Using VASP and HSE06, the ionisation energy of 9 films with (11-20) faces that contain tin is calculated candidate by candidate until one reaches 5.854 eV within 0.010 eV. All geometries come from an earlier relaxation with r2SCAN.

Before starting, we collect the band gap of each candidate from earlier calculations in a table.

\begin{tabular}{lrrr}
\hline
candidate & crystal structure & film & band gap (eV) \\
\hline
Sn3TeSeS(11-20) & P3m1 & 8.5 Å & 1.26 \\
GeSn4Te4Se(11-20) & R3m & 8.7 Å & 1.06 \\
SrAlSnH(11-20) & P3m1 & 6.7 Å & 0.44 \\
SnPb4Te5(11-20) & R-3m & 4.5 Å & 1.55 \\
Sn2Pb3Se4S(11-20) & R3m & 8.5 Å & 1.48 \\
Sn3Te2Se(11-20) & P-3m1 & 8.7 Å & 1.07 \\
KSn2AsBr2(11-20) & P-6m2 & 4.2 Å & 1.77 \\
SnPb2Se3(11-20) & P-3m1 & 4.3 Å & 1.87 \\
SiSn(11-20) & wurtzite & 4.2 Å, H-capped & 3.40 \\
\hline
\end{tabular}

Among films with (11-20) faces that contain tin, earlier results show that the ionisation energy is mostly higher where the band gap is larger. This rule guides the search.

To start, we take GeSn4Te4Se(11-20), which gives 4.921 eV.

Too low, then. Next is SiSn(11-20), whose band gap of 3.40 eV is larger, and it yields 5.848 eV.

Here we have found the crystal in question, and no further run is needed.